For PbBi2Te4 (single layer), the aim is a band gap of 1.054 eV, within 0.010 eV. The share of Bi replaced by Sb is varied, and each setting is calculated with r2SCAN in the unnamed code. No settings other than 0, 16.7, 66.7, 83.3 and 100 % can be run.

Starting at 0 %, the calculation returns 1.322 eV. The first run used an extreme setting, and its value was too high. Only settings on one side therefore remain. The next run uses 16.7 %. It gives 1.264 eV. Fitting a straight line through the last two runs suggests about 77 %. At 83.3 %, the nearest available setting, the value is 1.057 eV. The target of 1.054 eV is thus met within the tolerance. The search ends after three runs.